Which of 14 crystals that contain sulfur has a band gap of 2.07 eV, within 0.09 eV, is determined by calculating the band gap of one candidate at a time with LDA in Quantum ESPRESSO. The crystal structures had been relaxed beforehand with PBEsol. The following table lists the mean atomic mass, already known, for each candidate.

\begin{tabular}{lrr}
\hline
candidate & structure & mean atomic mass (u) \\
\hline
BaSnC2S2N2Cl2 & Pm & 44 \\
MgZnHgS3 & P3m1 & 64 \\
Nb2CS & P6\_3/mmc & 57 \\
MgZn3SeS3 & R3m & 49 \\
Au8S & Immm & 179 \\
Na3SbS3 & R3c & 41 \\
Cr2CuS4 & P2/m & 42 \\
CdAu2SiS4 & I-42m & 83 \\
Na3AsS3 & R3c & 34 \\
Li4Sn2S5O & Cm & 37 \\
Zn6HgPbS8 & P3m1 & 66 \\
Zn2SeS & P-4m2 & 60 \\
Cd2Hg3Se2S3 & R3m & 108 \\
CdZnS2 & R3m & 60 \\
\hline
\end{tabular}

Earlier results show that for crystals that contain sulfur the band gap is mostly smaller when the mean atomic mass is higher. The choice of candidates follows this trend.

For the first candidate, Zn6HgPbS8, the band gap comes out as 0.00 eV.

With the value too low, the next choice is Na3AsS3, whose mean atomic mass of 34 u is lower. The calculation gives 2.02 eV.

This meets the target within the tolerance, and the crystal sought is thus identified.